Using PBE in CP2K 2026.2, we searched for the thickness of a hydrogen-capped film with (001) faces that brings the minimum direct gap of Ge (diamond) to 1.712 eV, with a tolerance of 0.070 eV. Only the settings 5.8, 10.1, 14.4 and 18.7 Å were available for runs, and no values between them have been computed.

The search opened with a run at 14.4 Å, which gave 0.549 eV. As the value fell short of the target and one point could not show the way, we added a run at 18.7 Å, which returned 0.339 eV. The direction turned out to be wrong, so the following run went the other way, to 10.1 Å, where we found 0.948 eV. Since the previous step moved the right way without reaching the target, the next run was placed further on, at 5.8 Å, giving 1.747 eV. The run at 5.8 Å gave 1.747 eV, which satisfies the target of 1.712 eV. In total the search took four runs.